# Exercise: setting the uniaxial stress of Ru2SiGe (P2_1) by changing the strain along [010] under uniaxial stress

Using MACE-MPA-0 in MACE, we search for the strain along [010] under uniaxial stress at which the uniaxial stress of Ru2SiGe (P2_1) equals 2.5 GPa within 0.3 GPa. Keep in mind that runs exist for -1.6, -0.8, +0.8 and +1.6 % only.

We start at -1.6 % and get -3.0 GPa. The current value is too low. We know that more stretching needs more tensile stress. That points to +0.8 % as the next setting, and it gives 1.3 GPa.

From a straight line through the last two points, the target should lie near +1.47 %. The closest setting we can use is +1.6 %, and there the result is 2.5 GPa. This is within the tolerance, so the search ends here.